This search covers 11 crystals of two elements. The target is an entropy at 298 K of 14.2 J/(K·mol of atoms), within 0.7 J/(K·mol of atoms). r2SCAN calculations in VASP are run for one candidate at a time. The volume per atom of each candidate is known from earlier calculations. The values are listed below.

```json
[
  {"candidate": "Al2Pd (antifluorite)", "volume per atom (Å³)": 17.1},
  {"candidate": "V2Ga (I4/mmm)", "volume per atom (Å³)": 13.7},
  {"candidate": "Al2O3 (Cmc2_1)", "volume per atom (Å³)": 13.1},
  {"candidate": "Al2Cu (antifluorite)", "volume per atom (Å³)": 15.7},
  {"candidate": "GaP (P4_2/mnm)", "volume per atom (Å³)": 21.3},
  {"candidate": "InAs (wurtzite)", "volume per atom (Å³)": 28.5},
  {"candidate": "AlAs (zinc blende)", "volume per atom (Å³)": 22.9},
  {"candidate": "Ga2Ru (Fddd)", "volume per atom (Å³)": 14.0},
  {"candidate": "TiN (zinc blende)", "volume per atom (Å³)": 12.0},
  {"candidate": "GeO2 (Pa-3)", "volume per atom (Å³)": 8.7},
  {"candidate": "VAl (Cmmm)", "volume per atom (Å³)": 14.0}
]
```

Earlier results indicate a rule for crystals of two elements. Those with a larger volume per atom mostly show a higher entropy at 298 K. The search relies on this rule.

We start with Al2Cu. The calculation gives 25.0 J/(K·mol of atoms).

The value is above the target. The next candidate needs a smaller volume per atom. GeO2 has 8.7 Å³ and gives 13.2 J/(K·mol of atoms).

This is too low. A crystal with a larger volume per atom is next: Al2O3, with 13.1 Å³. It gives 13.7 J/(K·mol of atoms).

The tolerance is met by this crystal. The search took three runs in total.